Here we search for the pressure that gives Ti2TaNbN4 (P2/m) a lattice parameter b of 3.0391 Å, within 0.0020 Å, using vdW-DF-cx in SIESTA 5.4.2. Keep in mind that runs can be done at 0, 4, 8 and 12 GPa and nowhere in between.

The search begins at 8 GPa, which gives 3.0149 Å.

The current value is too low. Since pressure usually shortens the lattice parameters, we choose 4 GPa, and the result is 3.0260 Å.

From the last two runs, a linear estimate puts the target at about -0.7 GPa. At 0 GPa, the nearest available setting, the result is 3.0384 Å.

The result is within the tolerance, so no more runs are needed. The search took three runs.